Finding the share of Ge replaced by Si that gives BaAlGeH (P3m1) a target linear thermal expansion coefficient at 300 K

The task is to find the share of Ge replaced by Si that gives BaAlGeH (P3m1) a linear thermal expansion coefficient at 300 K of 11.9 ×10⁻⁶/K, to within 0.1 ×10⁻⁶/K. The runs use PBEsol in VASP. Calculations are available only at the following settings: 0, 33.3, 66.7 and 100 %.

A first calculation at 100 % yields 11.4 ×10⁻⁶/K.
The opening run took the outermost setting and fell short of the target. This leaves a single direction open. Moving to 66.7 % gives 11.8 ×10⁻⁶/K.
That falls within the tolerance, which ends the search. It took two runs in total.